The density of HfNb2WN4 (Pmm2) is to be brought to 11.87 g/cm³, within 0.01 g/cm³. The required biaxial strain in the (001) plane is found by runs with PBEsol, done in VASP. The runs are limited to 0, +0.5, +1 and +1.5 %.

First, +1 % is tried. It gives 11.78 g/cm³. The present value is too low. The side to search is set by a known relation: stretching a crystal usually lowers its density. Accordingly 0 % is used. It yields 11.95 g/cm³. The target is placed at about +0.47 % by a straight line through the last two runs. The run at +0.5 %, the nearest setting, gives 11.87 g/cm³. With this, the tolerance is met after three runs. No further runs are made.